# Screening films that contain oxygen for a target ionisation energy

This section follows a search through 13 films that contain oxygen for an ionisation energy of 5.642 eV, with a tolerance of 0.200 eV, where each candidate was calculated in turn with LDA in VASP 6.6.1. The table below lists the mean nearest-neighbour distance of each candidate, as known from earlier calculations.

| candidate | crystal structure | film | mean nearest-neighbour distance (Å) |
|---|---|---|---|
| Ag2O(111) | Pn-3m | 5.4 Å | 2.0194 |
| GeO2(0001) | P3_221 | 7.5 Å | 1.7490 |
| MgGaInO4(11-20) | R3m | 5.0 Å | 1.9266 |
| BaSnPbO4(001) | – | 13 Å, Pb at the surface | 2.2131 |
| Mg3ZnO4(11-20) | P3m1 | 6.4 Å | 1.8951 |
| LaNdO3(11-20) | P3m1 | 3.8 Å | 2.1836 |
| CdO(110) | zinc blende | 3.5 Å | 2.0648 |
| Na4Br2O(001) | I4/mmm | 7.3 Å | 2.4587 |
| HfGeO4(100) | Cmmm | 6.5 Å | 1.8696 |
| Li2CuO2(010) | Immm | 3.6 Å | 1.8431 |
| ScTaO4(001) | P2/c | 10.1 Å | 1.9194 |
| Ta2O5(010) | Cmmm | 19.3 Å | 1.9227 |
| LiGaO2(11-20) | R-3m | 5.8 Å | 1.8953 |

Among films that contain oxygen, a larger mean nearest-neighbour distance has mostly gone along with a lower ionisation energy in earlier results, which served as a guide in this search.

Starting with LiGaO2(11-20), the calculation yields 6.284 eV.

Since the result lies above the target, the next candidate has a larger mean nearest-neighbour distance. It is Ta2O5(010), at 1.9227 Å, and it gives 5.909 eV.

The value is too high, which points to a crystal with a larger mean nearest-neighbour distance, and MgGaInO4(11-20), whose mean nearest-neighbour distance is 1.9266 Å, yields 6.076 eV.

The value for MgGaInO4(11-20) runs counter to the rule of thumb and moves away from the target, so the mean nearest-neighbour distance alone does not settle the matter, and the search continues. Being too high, the result leads to Ag2O(111), a candidate with a larger mean nearest-neighbour distance of 2.0194 Å. Its calculation gives 5.641 eV.

That matches 5.642 eV within the tolerance, so this crystal is the one being looked for.